The aim is to find the biaxial strain in the (001) plane at which Na2Se (antifluorite) reaches a minimum direct gap of 3.550 eV, to within 0.010 eV. We use G0W0@PBE calculations, run in VASP. All calculations start from structures relaxed with PBEsol. We can only run the calculation at 0, +1, +2 and +3 %.

The first run, at 0 %, gives 3.689 eV.

A first run at the outermost setting gave a value that was too high. The only way to go from there is toward the other end, so we tried +2 % next and got 3.548 eV.

This is close enough to the target of 3.550 eV, and the search ends after two runs.

To hit 3.550 eV exactly, interpolation between the runs points to about +1.97 %.